Control of band gap in ZrSi4GeN8 (I-4) by biaxial strain in the (001) plane

Using PBE in VASP, runs at several settings of the biaxial strain in the (001) plane are made until the band gap of ZrSi4GeN8 (I-4) lies within 0.010 eV of 2.274 eV. The available settings are limited to -1.6, -0.8, 0, +0.8 and +1.6 %.

The search begins at +0.8 %, with a result of 2.199 eV. This is too low, and one run does not show in which direction to go, so a second run is made at -0.8 %. It gives 2.326 eV. From a linear estimate through the last two points, the target lies at about -0.14 %. The run at the nearest available setting, 0 %, gives 2.277 eV. With this result inside the tolerance, the search is complete after three runs.